This part records a search among 11 crystals that contain oxygen for a band gap of 2.04 eV, within 0.07 eV. Each candidate was calculated on its own with TM in VASP 6.6.1. I took the crystal structures as relaxed with HSE06 and did not relax them again. Here are the candidates with their mean atomic mass, which I had before the search.

```
candidate	structure	mean atomic mass (u)
BiFeO3	R3c	63
Ba2SO	P-3m1	81
PbZrO3	Imma	69
GaBiTeO6	P312	56
SiO2	C222_1	20
Ta2O5	C2/c	63
SrZrO3	Imma	45
CaSnO3	R-3	41
ZrTi2SiO8	Cmmm	29
ZrHfTi2O8	Cmmm	41
NbGaO4	P2/c	38
```

Earlier results show that, among crystals that contain oxygen, a higher mean atomic mass mostly goes with a smaller band gap. This guided which candidate I tried next. I started with Ta2O5, whose band gap came out as 3.27 eV. The result was above the target, so the next run was Ba2SO, with its higher mean atomic mass of 81 u. It gave 2.01 eV. Since this result is within the tolerance, I stopped here. This is the crystal the search was for.